For In5AsP4 (R3m), the question is which biaxial strain in the (0001) plane gives a mean nearest-neighbour distance of 2.585 Å within 0.002 Å. Each run is a PBE+D3 calculation in CP2K. The answer is limited to the computed settings, which are -3, -1.5, 0, +1.5 and +3 %.

A first calculation at 0 % yields 2.577 Å. The last result is too low. As stretching a crystal usually moves its atoms apart, the next candidate is +1.5 %, whose run gives 2.585 Å. This is within the tolerance of the target, and the search ends after two runs.